## Search for the biaxial strain in the (0001) plane that gives In5As2P3 (R3m) a target mean nearest-neighbour distance

At which biaxial strain in the (0001) plane does In5As2P3 (R3m) have a mean nearest-neighbour distance of 2.5686 Å? A deviation of up to 0.0020 Å is accepted. The search uses PBEsol calculations run in VASP. Calculations can be performed at -2.4, -1.2, 0, +1.2 and +2.4 % and at no other setting.

The first run is made at −2.4 %. It gives 2.5415 Å. The last result was too low. It follows from physics that stretching a crystal usually moves its atoms apart. The search accordingly proceeds to 0 %. The run gives 2.5636 Å.

The direction was right. The step was too short. A run at +2.4 % follows and gives 2.5813 Å. Drawing a straight line through the last two runs puts the target at about +0.7 %. The run is made at +1.2 %, as close as possible. It gives 2.5728 Å. Between 0 % and +1.2 % there is no further setting. Their results enclose the target of 2.5686 Å. Each result is outside the tolerance. The nearest is +1.2 %. It gives 2.5728 Å. The target would be reached at about +0.7 % on a straight line.

The table below lists all runs described above, in the order in which they were made.

| strain (%) | mean nearest-neighbour distance (Å) |
|---|---|
| −2.4 | 2.5415 |
| 0 | 2.5636 |
| 2.4 | 2.5813 |
| 1.2 | 2.5728 |